At which pressure does the linear thermal expansion coefficient at 300 K of LaPb3 (Cu3Au type) reach 15.20 ×10⁻⁶/K, within 0.30 ×10⁻⁶/K? Calculations with PBEsol in VASP 6.6.1 answer this. Runs are available only at 0, 2, 4 and 8 GPa.

The run at 0 GPa comes first and gives 17.48 ×10⁻⁶/K.

Since the first run was already at an end of the range and came out too high, all remaining settings lie on one side. 2 GPa is next and gives 15.00 ×10⁻⁶/K.

The target, 15.20 ×10⁻⁶/K, is met within tolerance, and the search ends.

Interpolation between the runs gives about 1.84 GPa for exactly 15.20 ×10⁻⁶/K.